Finding the pressure that gives Y2ScAlN4 (P2/m) the density I want

Which pressure brings the density of Y2ScAlN4 (P2/m) to 5.264 g/cm³, within 0.008 g/cm³, can be answered with SevenNet-l3i5 calculations in SevenNet 0.13.0, and that is what was done here. We can run the calculation at 0, 2, 4 and 6 GPa and at no other setting.

Starting at 0 GPa, the calculation yields 5.096 g/cm³. At this point the result is too low. We know that pressure raises the density, so the search moves to 4 GPa, and that run gives 5.210 g/cm³. From a straight line through the last two runs, the target should be met at around 5.9 GPa. The closest setting is 6 GPa, and it gives 5.264 g/cm³. This is close enough to the target of 5.264 g/cm³, and the search ends after three runs.